This section describes a search for the pressure that brings the lattice parameter a of LaLuAl2O6 (P4/mmm) to 3.6938 Å, within 0.0030 Å. All runs use PBEsol in VASP 6.6.1. The set of admissible settings is restricted to 0, 2.5, 5, 7.5 and 10 GPa.

The search begins at 2.5 GPa, where the result is 3.7021 Å.
With the value too high, the relation that pressure usually shortens the lattice parameters determines the side on which to continue. The run at 5 GPa returns 3.6888 Å.
Since 2.5 GPa and 5 GPa are neighbours and their results fall on either side of 3.6938 Å without meeting the tolerance, no further setting remains to be tried. Of the two, 5 GPa comes closest, with 3.6888 Å. Interpolating linearly gives an estimate of about 4.1 GPa.